The aim was a lattice parameter c of 38.6340 Å for Co3RuSi8 (R-3m), within 0.0200 Å, by adjusting the pressure. All runs were PBE calculations in the unnamed plane-wave code. The set-up only allows runs at 0, 2.5, 5 and 7.5 GPa, so I can't check any intermediate values.

The first run, at 0 GPa, gave 38.7912 Å. Because pressure usually shortens the lattice parameters, a value that is too high tells you which side of the range to search. I therefore went to 2.5 GPa and got 38.6300 Å.

That falls within the tolerance, so no further runs were needed. Exactly 38.6340 Å would, by interpolation between the runs, correspond to about 2.44 GPa.